**Target Poisson's ratio of AlAs (zinc blende): scan over share of Al replaced by B**

We searched for the share of Al replaced by B that brought the Poisson's ratio of AlAs (zinc blende) to 0.1511, within 0.0060, using PBEsol calculations in VASP. Runs could be carried out only at 0, 25, 50, 75 and 100 %.

The first run, at 0 %, gave 0.2693. The opening run sat at one end of the range of settings, and its result was too high. That left settings on one side only, and the run at 25 % that followed gave 0.2553. The last step went the right way but not far enough, so the next run was made further on, at 50 %. It gave 0.2354. Since the last step had not gone far enough, the next run was at 75 %. The result was 0.2062. That moved toward the target without reaching it, and we continued to 100 %, which gave 0.1519. That result was close enough to 0.1511, so the search stopped after five runs.